# Screening crystals of the CsCl type for a given volume per atom

The task is to find a volume per atom of 12.97 Å³, within 0.10 Å³, among 14 crystals of the CsCl type. Candidates are calculated one at a time using PBEsol+D3(BJ)+ATM in GPAW 26.7.0. For every candidate, the mean atomic mass is known beforehand and given below.

```json
[
  {"candidate": "NbRu", "mean atomic mass (u)": 96.99},
  {"candidate": "AlIr", "mean atomic mass (u)": 109.60},
  {"candidate": "TiCo", "mean atomic mass (u)": 53.40},
  {"candidate": "AlCu", "mean atomic mass (u)": 45.26},
  {"candidate": "TaRu", "mean atomic mass (u)": 141.01},
  {"candidate": "RbAu", "mean atomic mass (u)": 141.22},
  {"candidate": "InRh", "mean atomic mass (u)": 108.86},
  {"candidate": "RuSi", "mean atomic mass (u)": 64.58},
  {"candidate": "MnRh", "mean atomic mass (u)": 78.92},
  {"candidate": "AlRu", "mean atomic mass (u)": 64.03},
  {"candidate": "AlPt", "mean atomic mass (u)": 111.03},
  {"candidate": "TiRh", "mean atomic mass (u)": 75.39},
  {"candidate": "TiNi", "mean atomic mass (u)": 53.28},
  {"candidate": "AlAu", "mean atomic mass (u)": 111.98}
]
```

The choice is guided by earlier results for crystals of the CsCl type: where the mean atomic mass is higher, the volume per atom is mostly larger as well. First, TiCo: the result is 12.32 Å³. The value is short of the target, so we pick AlRu, whose mean atomic mass is higher at 64.03 u. The calculation gives 12.94 Å³. The target is met by AlRu, at 12.94 Å³.